### Band gap of CdCN2 (R-3m) versus share of Cd replaced by Zn: search for a target value

For CdCN2 (R-3m), the share of Cd replaced by Zn giving a band gap of 2.08 eV (within 0.01 eV) is determined by PBEsol calculations in the unnamed code. Runs can be made at 0, 33.3, 66.7 and 100 % and at no other settings.

We start at 0 % and obtain 2.28 eV. With the value of the first run too high at the extreme setting, the search can proceed in one direction only. It continues with 66.7 %, giving 2.09 eV. The result is within tolerance, which ends the search after two runs.